The electron affinity of sheets that contain sulfur and the search for a target value

The aim was to find, among 10 sheets that contain sulfur, a crystal with an electron affinity of 5.279 eV within 0.060 eV. Calculations used r2SCAN+rVV10 in VASP 6.6.1, one candidate after another. We took the structures from earlier relaxations with r2SCAN+D3(BJ). Earlier calculations provide the band gap for all candidates. The table lists them.

| candidate | form | band gap (eV) |
|---|---|---|
| MoS2 | single layer | 1.8 |
| Hf2Sn2Se5S3 | single layer | 1.2 |
| Bi2Te2S | turned 180°, Te over Te | 1.0 |
| WMo3S8 | single layer | 1.8 |
| Nb2SeS3Br4 | 3 layers | 1.5 |
| ZrHf2TiS8 | 3 layers | 0.9 |
| Mo2SeS3 | 2 layers | 1.2 |
| HfSnSe2S2 | 2 layers | 0.1 |
| Hf2TeSe2S | 2 layers | 0.3 |
| Bi2S2O | single layer | 1.1 |

We guided the choice by a trend seen in earlier results for sheets that contain sulfur. Those with a larger band gap mostly show a smaller electron affinity.

1. The first calculation, for Bi2Te2S, gives 4.506 eV.
2. The value is too low. The next candidate, HfSnSe2S2, has a smaller band gap of 0.1 eV and gives 6.290 eV.
3. The result exceeds the target. ZrHf2TiS8, with its larger band gap of 0.9 eV, gives 5.663 eV.

The search ended without a match. From the results so far and the search rule, the wanted crystal should have a band gap between 0.9 eV and 1.0 eV. None of the untried candidates lies in this range. The closest result was that of ZrHf2TiS8, with 5.663 eV.